For ZrTi2NbSi4 (Pm) I wanted the share of Si replaced by Ge at which the distance to the site's neighbours reaches 2.6392 Å, within 0.0010 Å. I searched for it with PBEsol calculations in Quantum ESPRESSO 7.5. Runs can be done at 0, 6.25, 12.5 and 25 % and at no other setting.

My first run was at 25 %. It gave 2.6419 Å. My first run used a setting at one end of the available range, and its value was already too high. That left only the settings on one side, so I ran 6.25 % next, which gave 2.6325 Å. The target is enclosed by the results at 6.25 % and 25 %, so the next run was at 12.5 %. That gave 2.6391 Å. Since this lies within the tolerance, no further runs were needed. The search took three runs in total.